Among 13 crystals that contain rhenium, we seek one whose maximum zone-centre phonon frequency without LO shift is 443.34 cm⁻¹, to within 20.00 cm⁻¹. Runs in UPET 0.3.1 with PET-OMat-S give the maximum zone-centre phonon frequency without LO shift candidate by candidate. The table lists the mean nearest-neighbour distance of every candidate, taken from earlier calculations.

| candidate | mean nearest-neighbour distance (Å) |
|---|---|
| PdReS4 (Imma) | 2.387 |
| MnAl2ReGe2 (P-4m2) | 2.552 |
| BaSrMgReO6 (F-43m) | 2.142 |
| Hf6Ga2Re (P-62m) | 2.826 |
| Mn2Al6Cu3Re (C2/m) | 2.581 |
| Sr2MnReSb4 (I-4m2) | 2.949 |
| Cr3Re (P4/mmm) | 2.537 |
| Re7W (Pmmm) | 2.756 |
| Re6GePbC2 (P4/mmm) | 2.238 |
| MgReS4 (P2/m) | 2.353 |
| Mn2ReSi (Heusler) | 2.492 |
| Ga2CuPt4Re (R-3m) | 2.611 |
| NiReP (P-62m) | 2.263 |

The choice follows a trend seen in earlier results for crystals that contain rhenium. Those with a larger mean nearest-neighbour distance mostly have a lower maximum zone-centre phonon frequency without LO shift.

1. The first candidate is BaSrMgReO6, with a maximum zone-centre phonon frequency without LO shift of 783.59 cm⁻¹.
2. That is too high, so the next candidate has a larger mean nearest-neighbour distance: MnAl2ReGe2, at 2.552 Å. It gives 354.80 cm⁻¹.
3. A straight line through the last two results puts the target at a mean nearest-neighbour distance of about 2.467 Å. Of the remaining candidates, Mn2ReSi comes closest (2.492 Å) and gives 304.55 cm⁻¹.
4. The result for Mn2ReSi breaks the expected trend and moves away from the target, so more than the mean nearest-neighbour distance counts. Since the value is too low, we choose MgReS4, whose mean nearest-neighbour distance is smaller at 2.353 Å. Its result is 357.67 cm⁻¹.
5. The result stays under the target. The next candidate, Re6GePbC2, has a smaller mean nearest-neighbour distance (2.238 Å) and gives 762.44 cm⁻¹.
6. Since the value is too high, we choose NiReP, whose mean nearest-neighbour distance is larger at 2.263 Å. Its result is 434.75 cm⁻¹.

This is the crystal sought. The search takes six runs in all.